Zr2SN2 (P-3m1) and its volume per atom: a scan of biaxial strain in the (0001) plane

The volume per atom of Zr2SN2 (P-3m1) is calculated at several values of biaxial strain in the (0001) plane with PET-MAD-S 1.6 in UPET 0.3.1, until it reaches 14.370 Å³ to within 0.030 Å³. Results can only be obtained for -1, 0, +1 and +2 %.

The search begins at +2 %, which gives 14.951 Å³.
At this stage the result is too high. It is known that stretching a crystal usually gives it more volume, so the search moved to 0 %, which gave 14.566 Å³.
A straight line through the last two runs reaches the target at about -1.0 %. The nearest available setting is -1 %, which gives 14.373 Å³.
This lies within the tolerance, so the search ends here.